### Substitution energy among arsenic-doped crystals that contain sulfur

Here the target is a substitution energy of 1.415 eV, within 0.070 eV. There are 9 arsenic-doped crystals that contain sulfur to choose from. We work through them one at a time with PET-OMat-S in UPET 0.3.1.

Below is the change in volume per atom for each candidate. These values come from earlier calculations.

<table>
<tr><th>candidate</th><th>crystal structure</th><th>defect</th><th>change in volume (%)</th></tr>
<tr><td>ScIn3S6</td><td>R3</td><td>As-doped, cell of 30 atoms</td><td>1.4</td></tr>
<tr><td>Cs2Na2TeS</td><td>P4mm</td><td>As-doped, cell of 24 atoms</td><td>2.1</td></tr>
<tr><td>Pb4TeSeS2</td><td>R3m</td><td>As-doped, cell of 32 atoms</td><td>-0.5</td></tr>
<tr><td>MgCdSeS</td><td>R3m</td><td>As-doped, cell of 28 atoms</td><td>1.6</td></tr>
<tr><td>BaS</td><td>rock salt</td><td>As-doped, cell of 32 atoms</td><td>1.0</td></tr>
<tr><td>CrAgSeS</td><td>R3m</td><td>As-doped, cell of 28 atoms</td><td>-0.2</td></tr>
<tr><td>InTlP2S7</td><td>C2</td><td>As-doped, cell of 33 atoms</td><td>1.3</td></tr>
<tr><td>Ge4TeSe2S</td><td>R3m</td><td>As-doped, cell of 32 atoms</td><td>-0.9</td></tr>
<tr><td>Cr2S3</td><td>R-3</td><td>As-doped, cell of 30 atoms</td><td>-0.1</td></tr>
</table>

Among arsenic-doped crystals that contain sulfur, a larger change in volume per atom mostly goes with a higher substitution energy. We use this to choose the next candidate.

1. The first candidate is As-doped BaS. Its substitution energy comes out at 2.837 eV.
2. A smaller change in volume per atom should bring the value down. So we try As-doped Ge4TeSe2S, at -0.9 %. The result is 0.743 eV.
3. Drawing a straight line through the last two results suggests a change in volume per atom of about -0.3 %. Next is As-doped CrAgSeS, which comes nearest with -0.2 %. It returns 0.796 eV.
4. That is too low. So we pick a crystal with a larger change in volume per atom: As-doped Cr2S3, whose change in volume per atom is -0.1 %. It gives 1.462 eV.

The search ends here. This crystal is the one.